The candidates are 10 crystals that contain niobium. The goal is a mean nearest-neighbour distance of 2.41 Å, within 0.01 Å. Each candidate is calculated separately with PBE+D3(BJ) in GPAW 26.7.0. The following table lists the mean atomic mass of the candidates, which is already known.

| candidate | structure | mean atomic mass (u) |
|---|---|---|
| NbW2MoSe8 | Pmm2 | 99.03 |
| NbVSe4 | P-6m2 | 76.62 |
| Nb2Te3Se | P3m1 | 107.93 |
| ZrNbMo4S12 | Cm | 52.93 |
| NbSbCl | P3m1 | 83.37 |
| NbWMo2S8 | Cm | 60.43 |
| Nb2W2SeS7 | Pm | 71.41 |
| NbPtSe3S | P3m1 | 92.83 |
| NbMo3Se4S4 | P3m1 | 68.74 |
| NbVSe4 | P2/m | 76.62 |

Earlier results cover crystals that contain niobium. They show that a higher mean atomic mass mostly comes with a larger mean nearest-neighbour distance. The workflow uses this to pick candidates.

The search starts with NbW2MoSe8. The result is 2.54 Å. The result lies above the target. The search moves to a lower mean atomic mass. The next candidate is NbVSe4 (P-6m2), with 76.62 u. It yields 2.54 Å. The value is too high. ZrNbMo4S12 is calculated next, because its mean atomic mass of 52.93 u is lower. The result is 2.41 Å. This crystal meets the tolerance. The search among candidates is complete.